Calculations with PBE in VASP 6.6.1 show at which biaxial strain in the (0001) plane the band gap of Mg5Zn3O8 (R3m) comes to 1.89 eV, within 0.01 eV. Only the settings -1, -0.5, 0, +0.5 and +1 % are available for runs.

The first run, at 0 %, gives 1.84 eV. The result falls short of the target. We need a second point to find the direction. At −0.5 % we get 1.86 eV.

A straight line through the last two runs reaches the target at about −1.25 %. The nearest available setting is −1 %. It gives 1.89 eV. This meets the target of 1.89 eV within the tolerance. The search ends after three runs.